Calculations with rigid-ion Morse in LAMMPS are used to find at which pressure the lattice parameter c of Ba3TiO5 (I4/mcm) comes to 11.483 Å, within 0.020 Å. The choice of setting is limited to 0, 4, 8 and 16 GPa.

The first run, at 0 GPa, gives 11.917 Å. The current result is too high. It is known that pressure usually shortens the lattice parameters. This points to 4 GPa, which gives 11.763 Å. A linear estimate from the last two runs puts the target near 11.3 GPa. We run at 8 GPa, the closest setting, and get 11.648 Å. Drawing a straight line through the last two results gives about 13.7 GPa. At 16 GPa, the nearest setting, the result is 11.475 Å. This value is within the tolerance of the target. The search took four runs in total.